A minimum direct gap of 1.044 eV, within 0.090 eV, is sought among 11 crystals that contain indium. Candidates are calculated one after another with vdW-DF-cx in SIESTA.

The table lists the candidates with their volume per atom. The values come from earlier calculations.

| candidate | structure | volume per atom (Å³) |
|---|---|---|
| InCuO2 | P6_3/mmc | 14.03 |
| GaInSe2 | P6_3mc | 27.14 |
| In5AsP4 | R3m | 26.78 |
| Ga6In2Te3Se5 | P3m1 | 28.55 |
| La2AlInO6 | R-3 | 12.54 |
| AlInAs2 | R3m | 26.15 |
| NaInBrCl | P4mm | 25.97 |
| ScInH2F2 | R3m | 15.62 |
| YScIn2N4 | R3m | 12.88 |
| In6AsP5 | R3 | 26.64 |
| In2CdS4 | I-4 | 25.01 |

For crystals that contain indium, earlier results link a larger volume per atom with a smaller minimum direct gap in most cases. The choice of the next candidate followed this rule.

First, In5AsP4 is tried. It gives a minimum direct gap of 0.185 eV. The result is too low. The next crystal, NaInBrCl, has a smaller volume per atom of 25.97 Å³. It yields 2.571 eV. The value is too high. The search moves to a larger volume per atom. In6AsP5, with 26.64 Å³, gives 0.375 eV. This is too low. A crystal with a smaller volume per atom is next. This is AlInAs2, with a volume per atom of 26.15 Å³. It gives 0.493 eV. Of the values computed in four runs, the one for AlInAs2 (0.493 eV) came closest. By those results and the search rule, the wanted crystal should have a volume per atom between 25.97 Å³ and 26.15 Å³. No untried candidate falls there, so the search ends without a result.